Screening crystals that contain carbon by elastic constant C13

Goal of this workflow: among 9 crystals that contain carbon, find one whose elastic constant C13 is within 4 GPa of 171 GPa. The candidates are calculated one at a time in SevenNet 0.13.0 at the SevenNet-l3i5 level. For reference, the candidates and their formation energies from earlier calculations are:

| candidate | structure | formation energy (eV/atom) |
|---|---|---|
| Si3Pb4C | P3m1 | 0.784 |
| NbSiC2 | R3m | 0.055 |
| Al4CSN2 | I-42m | -0.899 |
| Hf2Nb2CrC5 | R3m | -0.570 |
| Ti2NbCN2 | I4mm | -1.259 |
| Si5SnC6 | P31m | -0.049 |
| MgZrInC | P-6m2 | -0.285 |
| Al2TeC | R3m | -0.063 |
| Ga4C | R-3m | 0.200 |

Previous results for crystals that contain carbon show elastic constant C13 mostly decreasing as formation energy increases, so the candidates are chosen with that in mind. We start with Si3Pb4C, which gives 34 GPa. Since we fell short, the next choice is Hf2Nb2CrC5, with a lower formation energy of -0.570 eV/atom. Its result is 172 GPa. Since the value is within the tolerance, this is the crystal the search was meant to find.